Matching a target transverse speed of sound among crystals of three elements

Among 13 crystals of three elements, which one comes to a transverse speed of sound of 2.618 km/s, within 0.100 km/s? To find out, MACE-MPA-0 calculations are run in MACE, one crystal at a time. The table below collects the volume per atom for every candidate, as found in earlier calculations.

```
candidate	volume per atom (Å³)
NiPdSi4 (P4/mmm)	15.0
YIn2N3 (P-3m1)	13.7
SiGe2C3 (Cm)	12.1
Ti2N2O (Cmc2_1)	16.9
FeMo4Se8 (F-43m)	20.6
Ni2RuSi6 (P-3m1)	14.0
Zr4C3N (Pm-3m)	12.9
LiNiSn2 (P-3m1)	20.5
NiCuPt (P3m1)	13.1
CrMoN2 (P6_3/mmc)	9.3
CoCu2Ag (Pmmm)	13.3
Sc5FeSb3 (P6_3/mcm)	21.5
LiInTe2 (P3m1)	33.7
```

In previous results for crystals of three elements, the transverse speed of sound is mostly lower when the volume per atom is larger. That trend guides which candidate to try.

The first candidate is SiGe2C3, with a transverse speed of sound of 3.695 km/s. Since the value lies above the target, we take Ti2N2O, whose volume per atom is larger at 16.9 Å³. Its result is 3.057 km/s. The linear estimate from the last two results is a volume per atom of about 20.2 Å³. The closest remaining candidate is LiNiSn2 (20.5 Å³). It gives 1.843 km/s. Summary after three runs: the wanted crystal should have a volume per atom somewhere between 16.9 Å³ and 20.5 Å³, going by the results and the rule behind the search. The untried candidates all lie outside this range, so the search ends here. The closest value obtained was 3.057 km/s, for Ti2N2O.